## Searching films that contain silver for a wanted ionisation energy

Goal: an ionisation energy of 6.028 eV, within 0.070 eV, among 12 films that contain silver. The ionisation energy comes from PBEsol calculations in VASP, one candidate at a time.

Below, the candidates are listed with their band gap, taken from earlier calculations.

```
candidate,crystal structure,film,band gap (eV)
Ag8SeO3(111),–,"11 Å, Se at the surface",0.641
AgPS3(010),C2/m,10.1 Å,1.454
AlAgS2(110),I-42d,4.0 Å,2.684
CsAg3S2(100),C2/m,7.3 Å,0.939
Ag3AsS4(100),Pmn2_1,7.7 Å,1.409
AgI(110),rock salt,8.5 Å,1.048
AlAgO2(11-20),R-3m,7.2 Å,1.457
LiAgTe(110),half-Heusler,9.2 Å,1.163
LiAgCl2(110),–,"7 Å, Ag at the surface",1.960
AgBr(001),rock salt,14.2 Å,0.625
GaAgSe2(110),I-42d,4.2 Å,2.222
AgBiSCl2(100),Cmcm,8.0 Å,1.591
```

The choice is guided by earlier results for films that contain silver. In these, crystals with a larger band gap mostly also have a higher ionisation energy.

The calculation for CsAg3S2(100), the first candidate, gives 4.104 eV. Too low, so I pick AlAgS2(110), whose band gap is larger at 2.684 eV. Its result is 6.328 eV. A straight line through the last two results puts the target at a band gap of about 2.449 eV. Of those left, GaAgSe2(110) comes nearest (2.222 eV). It gives 6.013 eV. The search is complete after three runs, since this crystal is the one that was looked for.